Elastic constant C33 across crystals that contain oxygen and the search for a target value

The task is to pick out, from 15 crystals that contain oxygen, a crystal whose elastic constant C33 is 63.02 GPa within 10.00 GPa. Each candidate is calculated in turn with MACE-MPA-0, using MACE 0.3.16. The table below lists the formation energy for each candidate, taken from earlier calculations.

| candidate | structure | formation energy (eV/atom) |
|---|---|---|
| La2ScInO6 | P4/mmm | -2.925 |
| ZnSn2PbO6 | R3 | -1.550 |
| Sr3Hf2TaO9 | P4/mmm | -3.363 |
| Y3Sc2In3O12 | R3 | -2.927 |
| Au8SO3 | P-42m | -0.030 |
| MgAl3GaCuO8 | R3m | -2.564 |
| KScTi2O6 | P4/mmm | -2.932 |
| CsSe2O6 | Fd-3m | -0.818 |
| ZrHfSiSnO8 | I-4m2 | -2.863 |
| CdSnO3 | R32 | -1.548 |
| TaNbGa2O8 | I-4m2 | -2.413 |
| HfNb2O6 | P-3m1 | -2.841 |
| HfTi2Pb3O9 | P-3m1 | -2.528 |
| Sr3Ti2RuO9 | P-3m1 | -2.841 |
| NaAg7O4 | R-3m | -0.333 |

In earlier results for crystals that contain oxygen, the ones with a higher formation energy were mostly the ones whose elastic constant C33 was lower, and that guided the order of the search.

1. First came MgAl3GaCuO8. Its elastic constant C33 came out at 330.06 GPa.
2. The value is too high, so the next choice was NaAg7O4, whose formation energy is higher at -0.333 eV/atom. It came out at 67.54 GPa.

Since that is close enough to 63.02 GPa, this crystal is the one the search was meant to find, and the search ends after two runs.